I tried to identify which of 8 crystals of space group Fm-3m has a minimum direct gap matching 5.758 eV within 0.200 eV. For this I ran BLYP calculations in VASP 6.6.1, one candidate at a time. The atomic positions and cell shapes come from a relaxation that I had done before with PBEsol. Since the mean atomic mass was already available for all candidates, I collected it in this table.

```
candidate,mean atomic mass (u)
K2TlSbBr6,88.38
Cs2SiF6,45.32
Cs2GeF6,50.27
K2ScTlBr6,80.70
BaSrTi2O6,41.67
Cs2SnF6,55.39
K2AlTlBr6,78.90
K2GaTlBr6,83.17
```

For crystals of space group Fm-3m, earlier results suggest that the minimum direct gap is mostly smaller when the mean atomic mass is higher. I used this rule to pick candidates. The first candidate I calculated was K2GaTlBr6, and its minimum direct gap came out as 1.937 eV. Since the result was below the target, I moved to a lower mean atomic mass and tried Cs2GeF6 (50.27 u), which gave 6.397 eV. I drew a straight line through my last two results, which reaches the target at a mean atomic mass of roughly 54.98 u. I therefore chose Cs2SnF6, whose mean atomic mass is 55.39 u, and got 5.829 eV. That meets the target of 5.758 eV within the tolerance, so this is the crystal I wanted, found after three runs.